### In search of the right thickness of a film with (110) faces: the minimum direct gap of SrC2 (I4/mmm)

The aim here is to find the thickness of a film with (110) faces at which SrC2 (I4/mmm) attains a minimum direct gap of 2.385 eV, to within 0.040 eV. The answer comes from calculations with r2SCAN, run in GPAW 26.7.0. Calculations are available only at the following settings: 5.8, 8.7, 11.6 and 14.6 Å.

A first calculation at 14.6 Å yields 2.282 eV.

With the extreme setting of the first run giving too low a result, every remaining candidate lay on a single side of it. Of these, 8.7 Å was tried next, and the calculation returned 2.582 eV.

The target lies between the results at 8.7 Å and 14.6 Å, so the next run is at 11.6 Å, between the two. It gives 2.393 eV.

That is close enough to the target of 2.385 eV, so the search stops after three runs.